## Setting the mean nearest-neighbour distance of MgZnO2 (P-4m2) by adjusting the biaxial strain in the (001) plane

I ask at which biaxial strain in the (001) plane the mean nearest-neighbour distance of MgZnO2 (P-4m2) reaches 1.994 Å, within 0.001 Å, and answer this with PBE calculations in VASP. Only the settings -1.5, -0.75, 0, +0.75 and +1.5 % could be computed, so the answer has to be chosen from among them.

I start at 0 % and obtain 1.991 Å.

At this point my result was too low. It is known that stretching a crystal usually moves its atoms apart, so the next setting I chose was +0.75 %, and it yielded 1.994 Å. The result agrees with 1.994 Å within the tolerance, which concluded the search. In total I made two runs.